**Finding the biaxial strain in the (0001) plane that gives WMoTe2Se2 (P-6m2) the band gap I want**

Which biaxial strain in the (0001) plane brings the band gap of WMoTe2Se2 (P-6m2) to 0.63 eV, within 0.01 eV, can be answered with PBE+D3(BJ) calculations in VASP, and that is what was done here. Keep in mind that the available settings are limited to -0.75, 0, +0.75 and +1.5 %.

The first run, at 0 %, gives 0.54 eV. This falls short of the target, but one point alone does not tell the direction, so the next run is at +0.75 %. It gives 0.46 eV. A linear estimate from the last two results points to roughly −0.84 %. Running at −0.75 %, the nearest setting to that, gives 0.63 eV. This is close enough to the target of 0.63 eV, and the search ends after three runs.